We ask at which pressure the longitudinal speed of sound of ZnSe (wurtzite) reaches 4.436 km/s, within 0.003 km/s, and answer with PET-OMAD-S calculations in UPET. Here the calculation accepts only a few settings, namely 0, 1, 2, 3 and 4 GPa.

The first run, at 3 GPa, gives 4.451 km/s. The value lies above the target. A single run gives no direction, so we add a second run at 1 GPa, which gives 4.428 km/s. If we draw a straight line through the last two results, it hits the target near 1.7 GPa. At 2 GPa, the nearest setting, we obtain 4.436 km/s. This result meets the target within the tolerance, and the search ends.